Which of 8 films with (001) faces has a density of states at the Fermi level of 0.52 states/eV per atom, within 0.02 states/eV per atom? To answer this, we run PBE calculations in the unnamed plane-wave code, one candidate at a time. Earlier calculations give the mean nearest-neighbour distance of each candidate, as listed below.

| candidate | crystal structure | film | mean nearest-neighbour distance (Å) |
|---|---|---|---|
| Al9Ir2(001) | P2_1/c | 4.4 Å | 2.46 |
| Ni2SiGe(001) | P2_1/m | 11.5 Å | 2.31 |
| Ni(001) | fcc | 15.8 Å | 2.47 |
| Ca2InN(001) | Cmcm | 7.5 Å | 2.52 |
| Fe(001) | fcc | 3.5 Å | 2.46 |
| ZrTi2N3(001) | Immm | 9.3 Å | 2.10 |
| Cr2NiTe4(001) | C2/m | 17.9 Å | 2.64 |
| TiWO4(001) | P-42_1m | 11.6 Å | 1.93 |

Among films with (001) faces, a larger mean nearest-neighbour distance mostly goes with a higher density of states at the Fermi level, according to earlier results. This guides which candidate I pick next. We start with Cr2NiTe4(001), whose density of states at the Fermi level comes out at 0.81 states/eV per atom. This is above the target, so we pick a crystal with a smaller mean nearest-neighbour distance next: Ni(001), with a mean nearest-neighbour distance of 2.47 Å. It gives 1.75 states/eV per atom. With Ni(001), the result moves the wrong way, contrary to the rule of thumb. This shows that more than the mean nearest-neighbour distance matters, so we keep searching. Since the last value is too high, the next candidate is TiWO4(001), with a smaller mean nearest-neighbour distance of 1.93 Å. We obtain 0.51 states/eV per atom. The result falls within the tolerance, so this is the crystal the search is after.